The aim is to identify, from 12 crystals of three elements, a crystal whose Debye temperature equals 262 K with a tolerance of 10 K. Candidates are calculated one after another with SevenNet-0 in SevenNet.

Previously computed values of the volume per atom are collected for all candidates in the following table.

| candidate | volume per atom (Å³) |
|---|---|
| Ga4As3P (Amm2) | 22.9 |
| CaCu2Sn2 (C2/m) | 21.6 |
| GaFeCo2 (Heusler) | 11.7 |
| Co3Ni5Ru2 (P-6m2) | 11.6 |
| TiGa3N4 (Pm-3m) | 9.8 |
| LaAlO3 (R-3c) | 11.1 |
| HfNiSi2 (Pmn2_1) | 14.1 |
| NbRuO4 (P2_1/c) | 10.6 |
| Hf2TiC3 (P-3m1) | 11.8 |
| YVRu2 (P4/mmm) | 16.5 |
| ThCu2H2 (P6/mmm) | 12.4 |
| SnSiO4 (Pc) | 18.5 |

The choice of candidates is guided by the observation, from earlier results for crystals of three elements, that a larger volume per atom tends to coincide with a lower Debye temperature.

The search starts with GaFeCo2, yielding 375 K.

As this exceeds the target, a crystal with a larger volume per atom is chosen next: YVRu2, with 16.5 Å³, which gives 259 K.

This crystal thus satisfies the target, and the search ends after two runs in total.